# Searching crystals of three elements for a chosen mean nearest-neighbour distance

We looked among 12 crystals of three elements for one whose mean nearest-neighbour distance came to 2.57 Å, within 0.03 Å, calculating one candidate after another with r2SCAN+D4 in the unnamed code.

Each candidate's mean atomic mass was already available and is listed below.

```
candidate,structure,mean atomic mass (u)
CaCdF4,P4/mmm,38
Ga2SbAs,P-4m2,84
KAuS,Cmcm,89
Zn4SeS3,P3m1,55
In2SeS,P-6m2,85
Al2SeS,P-6m2,41
BiSbSe3,R3m,114
Mg2Cd3S5,I-4m2,55
NaLi3H4,Pm-3m,6
Ba2Cu2O3,C2/m,64
BiSbTe3,R3m,143
MgCdTe2,Pmc2_1,98
```

The choice of candidates drew on a pattern seen earlier in crystals of three elements: where the mean atomic mass was higher, the mean nearest-neighbour distance was mostly larger as well. The calculation for KAuS, the first candidate, gave 2.61 Å. Since the value was above the target, Ga2SbAs was tried next, with a lower mean atomic mass of 84 u. The result was 2.52 Å. Too low, and the search moved to a higher mean atomic mass, choosing In2SeS (85 u), which gave 2.58 Å. That was close enough to 2.57 Å, so this crystal was the one the search had been looking for. It took three runs.